**Search over biaxial strain in the (0001) plane for a wanted band gap of ZrHfS4 (P-3m1)**

For ZrHfS4 (P-3m1), the biaxial strain in the (0001) plane was sought at which the band gap equals 0.612 eV, within 0.009 eV. The answer was obtained from PBE+D3(BJ) calculations in GPAW. Runs can only be carried out at the following settings: -1.6, -0.8, 0, +0.8 and +1.6 %.

At 0 %, the first run gave 0.712 eV. Too high a value was obtained, and one run does not show which way to go. A second run at -1.6 % gave 0.616 eV. The target of 0.612 eV is met within the tolerance, so no further runs were needed.